Let's find, for TiV4Si3 (I4/mcm), the biaxial strain in the (001) plane at which the strain normal to the plane is 1.343 %, allowing 0.200 % either way. The calculations are done with r2SCAN in VASP. The runs available to us cover -2.4, -1.2, +1.2 and +2.4 %, and nothing in between.

First we try −2.4 %, which gives 1.935 %.

So far the result is too high. We know that a crystal that is stretched in a plane usually gets thinner across it. That points us to +1.2 %, which comes out at −0.728 %.

Drawing a straight line through these two points, the target falls at roughly −1.6 %. We go to −1.2 %, the closest setting we can use, and get 0.871 %.

So the search ends without a hit. −2.4 % and −1.2 % are neighbours, and 1.343 % falls between their results, but neither is within the tolerance. The closer one is −1.2 %, at 0.871 %. A straight line between the two reaches 1.343 % at about −1.7 %.

Here are all the runs from above, listed in the order they were done.

| strain (%) | normal strain (%) |
|---|---|
| −2.4 | 1.935 |
| 1.2 | −0.728 |
| −1.2 | 0.871 |